The task is to determine at which biaxial strain in the (001) plane the volume per atom of PdIrSi2 (Pmn2_1) comes to 14.471 Å³ within 0.050 Å³. Each run is a PBE calculation in SIESTA. Only the settings -3, -1.5, 0, +1.5 and +3 % are open to calculation, so the search proceeds over this list alone.

We begin at +1.5 % and obtain 14.984 Å³. At this stage the value is too high. It is known that stretching a crystal usually gives it more volume, and so the setting 0 % should bring the value closer to the target. The run gives 14.737 Å³. From a linear estimate through the last two runs, the target should lie near −1.6 %. The closest setting on offer is −1.5 %, which gives 14.493 Å³. This falls within the tolerance, and with it the search ends after three runs in all.